Calculations with the chgnet package at the CHGNet 0.3.0 level are employed to determine the biaxial strain in the (110) plane at which the mean nearest-neighbour distance of Y2O3 (P-42_1c) equals 2.1914 Å within 0.0004 Å. Because runs can be performed only at 0, +0.8, +1.6 and +2.4 %, the discussion that follows is confined to these settings.

At +1.6 %, the initial calculation yields 2.1942 Å. The result so far was too high, and since stretching a crystal usually moves its atoms apart, the next run used +0.8 %, which gave 2.1913 Å. The run at +0.8 %, giving 2.1913 Å, satisfies the target, and the search ends after two runs.